Among 15 crystals that contain sulfur, we look for one whose density comes to 4.435 g/cm³, allowing 0.100 g/cm³ either way. We calculate the density with vdW-DF-cx in SIESTA 5.4.2, one crystal at a time.

For each candidate, the mean atomic mass is already available. The table below lists it.

```
candidate,structure,mean atomic mass (u)
Hf2TiS6,C2/m,66.4
TiSeS,P6_3mc,53.0
CrWSe2S2,P3m1,76.3
Pt4Te3Se3S2,P3m1,122.0
Hf2SeS3,Cm,88.7
In2CdS4,I-4,67.2
PtMoS4,P2/m,69.9
Ga2TeS,R-3m,74.8
ZnS,wurtzite,48.7
TlMo6S8,R-3,69.1
Sn8SeS7,P2/m,78.3
Zn5SeS4,R3m,53.4
HfSeS,P2/m,96.5
KTaS3,R3c,63.2
TaAgS3,R3c,77.0
```

Earlier calculations on crystals that contain sulfur show a trend that guides our choice: crystals of this kind with a higher mean atomic mass mostly have a higher density.

First we take Hf2TiS6, for which the density is 5.407 g/cm³. To bring the value down, a crystal with a lower mean atomic mass is needed. Zn5SeS4, with a mean atomic mass of 53.4 u, gives 4.419 g/cm³. This falls within the tolerance, so the search is complete after two runs, and this crystal is our answer.